At which biaxial strain in the (0001) plane does the band gap of ScAlGa2N4 (P3m1) reach 2.281 eV, to within 0.020 eV? Calculations with PBE in CP2K can answer that. The calculations can only be run at a fixed set of settings: 0, +1.2, +2.4 and +3.6 %.

At +3.6 %, the starting point, the result is 1.915 eV. With the first run at a limit of the range and its value too low, the remaining candidates all lie on one side. Trying +2.4 % next gives 2.109 eV. By a linear estimate from the last two runs, the target lies near +1.3 %. The run at +1.2 %, the nearest setting available, gives 2.251 eV. Closer, but not close enough. Pushing on to 0 % gives 2.330 eV. The search ends without a match. The settings 0 % and +1.2 % are neighbours, and the target of 2.281 eV lies between their results, yet neither comes within the tolerance. The closer of the two is +1.2 %, with 2.251 eV, and a straight line between the two results reaches the target at about +0.7 %.